I search for the strain along [0001] under uniaxial stress that brings the density of SiGe (wurtzite) to 3.88 g/cm³ ± 0.01 g/cm³, calculating with PBE in the unnamed code. Available settings: -3.6, -2.4, -1.2 and 0 %. Calculations at other settings are not possible.

Starting at 0 %, I get 3.81 g/cm³. My current result is too low, and stretching a crystal usually lowers its density. I therefore chose −2.4 % and obtained 3.88 g/cm³. It matches the target of 3.88 g/cm³ within the tolerance. Search complete.